Aim of this series: pick out, from 12 crystals of three elements, a crystal with a maximum zone-centre phonon frequency without LO shift of 490 cm⁻¹ within 20 cm⁻¹, calculating one candidate at a time with optPBE-vdW in VASP.

For each candidate the volume per atom had been calculated before. The table gives these values.

| candidate | volume per atom (Å³) |
|---|---|
| GeBi2Te4 (R-3m) | 34.1 |
| SiSbTe3 (R-3) | 34.1 |
| InCu2Au (P4/mmm) | 16.2 |
| CsBaBr3 (Pnma) | 41.9 |
| SrAgO2 (P4/mmm) | 15.4 |
| Sc2TeSe2 (R3m) | 26.7 |
| ZrHfN2 (P6_3/mmc) | 12.0 |
| CdGeN2 (R-3m) | 17.0 |
| BaSiO3 (cubic perovskite) | 11.2 |
| La2BiTe (I4_1/amd) | 35.9 |
| ZnBeTe2 (P3m1) | 26.4 |
| InAg2Au (P4/mmm) | 19.3 |

The next candidate was chosen using earlier results for crystals of three elements, in which a larger volume per atom mostly came with a lower maximum zone-centre phonon frequency without LO shift. First candidate: CsBaBr3. Its maximum zone-centre phonon frequency without LO shift came out as 144 cm⁻¹. The last result was below the target. Next was ZnBeTe2, chosen for its smaller volume per atom of 26.4 Å³, and it gave 438 cm⁻¹. To bring the value up toward the target, a smaller volume per atom was tried: InAg2Au, at 19.3 Å³, which gave 135 cm⁻¹. The result for InAg2Au moved away from the target, against the rule of thumb, so the volume per atom was not all that counted. The search went on. Result too low. Moved to a smaller volume per atom with BaSiO3 (11.2 Å³): 494 cm⁻¹. That matched the target of 490 cm⁻¹ within the tolerance, and the search among crystals stopped here.